The question here is at which strain along [001] under uniaxial stress the birefringence of CuBC4N4 (P-43m) reaches -0.0168, to within 0.0020. We answer it with r2SCAN calculations in the unnamed code. Only the settings -4.5, -3, -1.5 and 0 % are available for runs.

Starting at 0 %, the result is 0.0000. The first setting tried sits at the edge of the range, and the result was too high. Only settings on one side are left to try. -1.5 % comes next and yields -0.0161. That is close enough to the target of -0.0168, and the search stops after two runs.